Matching a required band gap within crystals that contain selenium

Sought: one of 11 crystals that contain selenium with a band gap of 1.214 eV, within 0.090 eV. Candidates are calculated one at a time with HSEsol in VASP 6.6.1. The structures used here were relaxed with PBE in advance.

The candidates and their known mean atomic mass are as follows.

\begin{tabular}{lrr}
\hline
candidate & structure & mean atomic mass (u) \\
\hline
Pb4Te3Se & P3m1 & 161.3 \\
ZnAl2Se4 & I-4 & 62.2 \\
Cd4Te3Se & P-43m & 113.9 \\
HgPbTeSe & R3m & 153.6 \\
InCuSe2 & I-42d & 84.1 \\
GeSn2Te2Se & P3m1 & 107.4 \\
Mg4Te3Se & P3m1 & 69.9 \\
ZrCrAgSe4 & P2/m & 81.0 \\
Hg2TeSe & R3m & 151.9 \\
Mg4Te3Se & Cm & 69.9 \\
In2CdSe4 & Aem2 & 94.0 \\
\hline
\end{tabular}

Within crystals that contain selenium, earlier results show mean atomic mass and band gap mostly moving in opposite directions, a higher mean atomic mass with a smaller band gap. This guides the search.

1. First candidate: ZnAl2Se4. Its band gap comes out as 3.048 eV.
2. Too high. Next is a crystal with a higher mean atomic mass: Cd4Te3Se, at 113.9 u. It gives 1.202 eV.

This meets the target within the tolerance, so the search ends here with this crystal.